Runs with PBEsol in Quantum ESPRESSO 7.5 are used to find the pressure at which Y5Ge3 (P6_3/mcm) reaches a mean nearest-neighbour distance of 2.915 Å. A deviation of up to 0.003 Å is accepted. We can run at 0, 1.5, 3 and 6 GPa. No other settings are possible.

The search begins with a run at 0 GPa, which gives 2.933 Å.

The value so far is too high. We know that pressure usually brings the atoms closer together. This points to 1.5 GPa as the next setting. It gives 2.917 Å.

This is close enough to the target of 2.915 Å. The search is complete.